## Finding the biaxial strain in the (0001) plane that gives AlGa5N6 (R3) a target mean nearest-neighbour distance

At which biaxial strain in the (0001) plane does the mean nearest-neighbour distance of AlGa5N6 (R3) reach 1.916 Å, within 0.002 Å? I answer this with r2SCAN+rVV10 calculations in VASP 6.6.1. I can give results for -2.4, -1.6, -0.8 and 0 % only, since these are the settings at which runs are possible.

Starting at 0 %, I get 1.919 Å. So far the result is too high, and stretching a crystal usually moves its atoms apart. I therefore tried -1.6 % next and got 1.902 Å. I next take -0.8 %, between -1.6 % and 0 %, since the target lies between their results. This gives 1.911 Å. I could not find a setting within the tolerance. -0.8 % and 0 % are adjacent settings whose results bracket 1.916 Å, yet both miss it. 0 % comes closest, at 1.919 Å. Interpolating linearly between them puts the target at about -0.30 %.